### Picking out a crystal of wanted density from crystals of space group P6_3/mmc

Using the unnamed code with PBE, we calculate the density of 11 crystals of space group P6_3/mmc one at a time, until one reaches 18.27 g/cm³ within 0.60 g/cm³. Below, every candidate appears with its known mean atomic mass.

<table>
<tr><th>candidate</th><th>mean atomic mass (u)</th></tr>
<tr><td>W3Ge</td><td>156</td></tr>
<tr><td>FePt4</td><td>167</td></tr>
<tr><td>Rh2O</td><td>74</td></tr>
<tr><td>AuRe2</td><td>190</td></tr>
<tr><td>K3Pd</td><td>56</td></tr>
<tr><td>GaW</td><td>127</td></tr>
<tr><td>MgB3</td><td>14</td></tr>
<tr><td>BaZr2</td><td>107</td></tr>
<tr><td>SiC2</td><td>17</td></tr>
<tr><td>ZrSb3</td><td>114</td></tr>
<tr><td>VHg2</td><td>151</td></tr>
</table>

Among crystals of space group P6_3/mmc, a higher mean atomic mass has mostly gone with a higher density in earlier results, and the search uses this as a guide. The first candidate is W3Ge, with a density of 16.44 g/cm³. Since the result falls short, the next pick has a higher mean atomic mass: FePt4 at 167 u, yielding 18.44 g/cm³. The search is therefore over: this crystal meets 18.27 g/cm³.